The in-plane stress of TaNbRu6 (P4/mmm) depends on the biaxial strain in the (100) plane. We look for the biaxial strain in the (100) plane at which it equals 4.8 GPa, within 0.6 GPa. All runs use PBEsol in VASP 6.6.1. Runs are possible only at the settings -1.5, -0.75, +0.75 and +1.5 %.

Step 1: run at -1.5 %. The value is -6.8 GPa.

We have a value that is too low. It is known that more stretching needs more tensile stress. That points the search toward +0.75 %. With +0.75 % we obtain 2.6 GPa.

A straight line through the last two runs reaches the target at about +1.28 %. The nearest available setting is +1.5 %. It gives 5.1 GPa.

The tolerance is met. The search took three runs.